# Selection by transverse speed of sound within a set of crystals that contain copper

Using r2SCAN in the unnamed plane-wave code, we calculated the transverse speed of sound for one candidate at a time in order to find which of 12 crystals that contain copper reaches 3.32 km/s within 0.10 km/s. The candidates and their known mean atomic masses are listed in the table below.

| candidate | mean atomic mass (u) |
|---|---|
| Al5CuWMo (P4/mmm) | 59.78 |
| Zr2Ti2CuAg (P4mm) | 74.93 |
| Ga2InCuO4 (P-6m2) | 47.73 |
| Al2CuRh (P3m1) | 55.10 |
| BaCuGe3 (Fmm2) | 83.75 |
| NiCu (P4/mmm) | 61.12 |
| TiAl2Cu (P4/mmm) | 41.34 |
| Al3Cu (C2/m) | 36.12 |
| BaSrCu2Ge6 (Amm2) | 78.78 |
| Ba2NaCu2AgO4 (P-1) | 59.66 |
| CuAgRu (P3m1) | 90.83 |
| LaCu2 (P6/mmm) | 88.67 |

Earlier data for crystals that contain copper suggest that the mean atomic mass and the transverse speed of sound vary in opposite directions: where the mean atomic mass is higher, the transverse speed of sound is mostly lower. The choice of candidates followed this pattern. The initial candidate was LaCu2, whose transverse speed of sound came out at 1.54 km/s. To raise the value, a candidate with a lower mean atomic mass was selected. Ga2InCuO4, with 47.73 u, gave 3.30 km/s. As the value lies within the tolerance, this is the crystal sought, found after two runs.